We want the volume per atom of HfSnS4 (Cmmm) at 22.68 Å³, within 0.02 Å³, and need the strain along [100] under uniaxial stress that gets us there. Method: PBEsol, program: GPAW. The available settings are limited to -1.5, -0.75, 0, +0.75 and +1.5 %, and the answer must be sought among these.

Run 1 at 0 % gives 22.54 Å³. +0.75 % is the next setting to try, since the current value is too low and stretching a crystal usually gives it more volume. It comes out at 22.67 Å³. Close enough to 22.68 Å³, so we're done.